### Which of the films with (11-20) faces had the wanted ionisation energy

The goal was to find, among 11 films with (11-20) faces, a crystal with an ionisation energy of 5.40 eV, give or take 0.06 eV. Candidates were calculated one by one with r2SCAN in VASP. Below are the candidates together with their band gap, as found in earlier calculations.

```
candidate,crystal structure,film,band gap (eV)
Ga3In2SbAs4(11-20),R3m,6.3 Å,0.59
GeTe(11-20),R3m,6.3 Å,0.78
NaNbO3(11-20),R3c,5.5 Å,3.77
Zn2BeSeS2(11-20),P3m1,3.7 Å,3.76
CdPbSeS(11-20),P3m1,6.1 Å,1.43
ZnSiO3(11-20),R3m,6.3 Å,3.37
InP(11-20),wurtzite,4.2 Å,2.29
SiSn(11-20),wurtzite,"4.2 Å, H-capped",2.97
Cd2PCl(11-20),P3m1,4.3 Å,2.21
MgZnTe2(11-20),P3m1,8.8 Å,2.76
Al3GaP2N2(11-20),P3m1,5.2 Å,1.66
```

Earlier results for films with (11-20) faces showed that those with a larger band gap mostly had a higher ionisation energy, and this guided the choice. NaNbO3(11-20) was calculated first. Its ionisation energy came to 6.08 eV. Too high, and the search moved to a smaller band gap, choosing InP(11-20) (2.29 eV), which gave 5.79 eV. The value was too high, pointing to a smaller band gap. The next candidate, CdPbSeS(11-20) with 1.43 eV, gave 5.06 eV. According to a linear estimate, the target corresponded to a band gap of about 1.83 eV. The best match left was Al3GaP2N2(11-20), at 1.66 eV, giving 5.62 eV. That was where the search stopped. Both the earlier results and the guiding rule pointed to a band gap between 1.43 eV and 1.66 eV, but none of the remaining candidates sat in that window. Al3GaP2N2(11-20) had come closest, at 5.62 eV.